This brief records a search for the strain along [010] under uniaxial stress that brings the density of Ge3Sn5 (Cm) to 5.232 g/cm³, to within 0.004 g/cm³, using PET-OMat-S as implemented in UPET 0.3.1. Results can be obtained at 0, +1, +2 and +3 %. Intermediate or additional settings are not available.

The first run, at 0 %, gives 5.313 g/cm³. At this stage the result is too high. It is known that stretching a crystal usually lowers its density. The search therefore moves to +2 %, where the value is 5.259 g/cm³. A straight line through the last two runs reaches the target at about +3.0 %. The nearest available setting, +3 %, gives 5.233 g/cm³. This meets the target within the tolerance. The search concludes after three runs.